Task: find the biaxial strain in the (100) plane at which the maximum zone-centre vibration frequency of Ta2O5 (Pmmn) reaches 972.6 cm⁻¹, within 3.0 cm⁻¹. Calculations with PBEsol in the unnamed code. Runs are available only at -1.6, -0.8, 0, +0.8 and +1.6 %.

At 0 %: 991.0 cm⁻¹. Too high. One run does not show the direction, so a second run at +1.6 %: 956.2 cm⁻¹. A line through the last two results gives about +0.85 %. Nearest setting is +0.8 %, result 972.9 cm⁻¹. This is within the tolerance around the target of 972.6 cm⁻¹, so the search ends here after three runs.